Lattice parameter a of Ta4PtSnC4 (P3m1) as a function of pressure

Sought here is the pressure at which Ta4PtSnC4 (P3m1) attains a lattice parameter a of 3.5533 Å, within 0.0010 Å, as calculated with PBEsol in VASP. For this search, the permitted settings are 0, 1.5, 3 and 4.5 GPa and no others.

The first run, at 0 GPa, gives 3.5783 Å. It is known that pressure usually shortens the lattice parameters. As the current value is too high, the next setting is 1.5 GPa, and it gives 3.5696 Å.

The last two runs, joined by a straight line, point to about 4.3 GPa. Taking the nearest setting, 4.5 GPa, gives 3.5531 Å. That is close enough to 3.5533 Å, so the search stops after three runs.